The question is which of 11 bismuth-doped crystals that contain tin has a substitution energy of 0.425 eV within 0.100 eV. To answer it, we calculate the substitution energy with PBEsol in the unnamed plane-wave code, taking the candidates one by one. The following table summarises the distance to the site's neighbours for all candidates, as obtained in earlier calculations.

```
candidate	crystal structure	defect	mean distance to neighbours (Å)
Si3SnO8	Immm	Bi-doped, cell of 48 atoms	2.111
SnO2	Cmmm	Bi-doped, +1% biaxial strain in the (110) plane, cell of 24 atoms	2.179
In3Au2Sn	R3m	Bi-doped, cell of 24 atoms	2.920
Si3Sn	P2_1/m	Bi-doped, cell of 32 atoms	2.747
MgAu2Sn2Pb	R3m	Bi-doped, cell of 24 atoms	3.229
Cu2ZnSnS4	I-42m	Bi-doped, cell of 32 atoms	2.675
Ge3Sn	P3m1	Bi-doped, cell of 36 atoms	2.816
Ag2HgSnTe2Se2	Fmm2	Bi-doped, cell of 32 atoms	2.884
SnPbSe2	P1	Bi-doped, cell of 24 atoms	2.987
Sr4SnO6	R-3c	Bi-doped, cell of 44 atoms	2.247
Ge2SnO6	C2/c	Bi-doped, cell of 36 atoms	2.246
```

Our choice is guided by earlier results for bismuth-doped crystals that contain tin, in which a larger distance to the site's neighbours mostly went along with a lower substitution energy.

The first candidate is Bi-doped SnO2, and the calculation gives a substitution energy of 2.600 eV. This is too high, so a crystal with a larger distance to the site's neighbours is chosen next: Bi-doped Si3Sn, with a distance to the site's neighbours of 2.747 Å. It gives 0.814 eV. By a linear estimate from the last two results, the target should lie at a distance to the site's neighbours of about 2.871 Å. The candidate left that comes nearest is Bi-doped Ag2HgSnTe2Se2, with 2.884 Å, and its result is 0.439 eV. With this result inside the tolerance, we have found the crystal we were looking for.